Question: which of 11 crystals that contain cadmium reaches a minimum direct gap of 0.736 eV, within 0.030 eV? Candidates are taken one by one and calculated with rev-vdW-DF2 in CP2K. All structures used here come from an earlier relaxation with PBEsol.

For every candidate the mean atomic mass is known in advance. It is given in the table below.

| candidate | structure | mean atomic mass (u) |
|---|---|---|
| Cd3Pb2SeS4 | Imm2 | 95.88 |
| CdPb3Te2Se2 | R3m | 143.39 |
| Mg2Zn3CdO6 | P3m1 | 37.76 |
| CdTiO3 | R-3 | 41.65 |
| ZnCd2Se3 | P3m1 | 87.85 |
| CdZnS2 | P6_3mc | 60.48 |
| ZnCdSeS | R3m | 72.21 |
| Zn5Cd2Te6S | R3m | 96.38 |
| Cd2SeS | R3m | 83.96 |
| Cd2Pb2SeS3 | P3m1 | 101.80 |
| ZnCd2SeS2 | I-4m2 | 72.22 |

The choice is guided by a trend seen earlier for crystals that contain cadmium. Those with a higher mean atomic mass mostly show a smaller minimum direct gap. The first candidate is ZnCd2SeS2, with a minimum direct gap of 0.944 eV. That is above the target, so the next candidate has a higher mean atomic mass: ZnCd2Se3, at 87.85 u. It gives 0.570 eV. The linear estimate from the last two results is a mean atomic mass of about 80.91 u. The closest remaining candidate is Cd2SeS (83.96 u). It gives 0.585 eV. Summary after three runs: the wanted crystal should have a mean atomic mass somewhere between 72.22 u and 83.96 u, going by the results and the rule behind the search. The untried candidates all lie outside this range, so the search ends here. The closest value obtained was 0.585 eV, for Cd2SeS.